Searching among crystals that contain arsenic for a given estimated Vickers hardness

The target is an estimated Vickers hardness of 5.5 GPa, within 0.1 GPa, among 14 crystals that contain arsenic. Each candidate is calculated separately with MACE-MPA-0 in MACE 0.3.16. For each candidate, the formation energy is known from earlier calculations:

```
candidate	structure	formation energy (eV/atom)
Al8In2As5P5	Cm	-0.480
Al3In2As3P2	Imm2	-0.406
GaInAsN	Pc	-0.026
B8Sb4As3P	I-4m2	0.207
In5SbAs4	R3m	-0.206
Ga2In2SbAsP2	Pmm2	-0.234
Al4Ga2SbAs4P	C222	-0.395
Al2SbAs	P3m1	-0.293
In3SbAsP	Cm	-0.185
AlGa4Sb2As3	Cm	-0.275
AlGa3Sb3As	R3m	-0.196
Al4GaSb2As3	I-4m2	-0.334
In4SbAsP2	I-42m	-0.185
Al3GaSbAs3	Pmm2	-0.353
```

Among crystals that contain arsenic, a higher formation energy mostly goes with lower values of estimated Vickers hardness, according to earlier results. The search uses this. First comes Ga2In2SbAsP2, which gives 4.0 GPa. Too low. Moving to a lower formation energy, the next candidate is Al3In2As3P2 (−0.406 eV/atom), which yields 4.9 GPa. The value is too low, so Al8In2As5P5 is tried next for its lower formation energy of −0.480 eV/atom. It gives 5.5 GPa. That meets the target of 5.5 GPa, and the search stops after three runs.